Which of 10 crystals of space group P4mm has a formation energy of -1.839 eV/atom, within 0.060 eV/atom? The formation energy is calculated for one candidate at a time with rev-vdW-DF2 in VASP.

The candidates and their mean nearest-neighbour distances, as found in earlier calculations, are these:

```
candidate   mean nearest-neighbour distance (Å)
Ni2Ir2SiGe                                2.366
MgTiSe3                                   2.461
CoSbS3                                    2.288
GeSn3O4                                   2.192
AlBiO3                                    1.940
CaZnSnO3                                  2.133
MgCdSnO3                                  2.141
Ni2Ru2SiGe                                2.369
CoRuSb2O6                                 1.989
Cd4TeSeS2                                 2.700
```

Earlier results for crystals of space group P4mm show that those with a larger mean nearest-neighbour distance mostly have a higher formation energy. This guides the choice among the candidates.

Starting with AlBiO3, we obtain a formation energy of -2.312 eV/atom. The result is below the target. We turn to CaZnSnO3, whose mean nearest-neighbour distance is larger at 2.133 Å, and obtain -1.811 eV/atom. This crystal is therefore the one sought, and the search ends after two runs.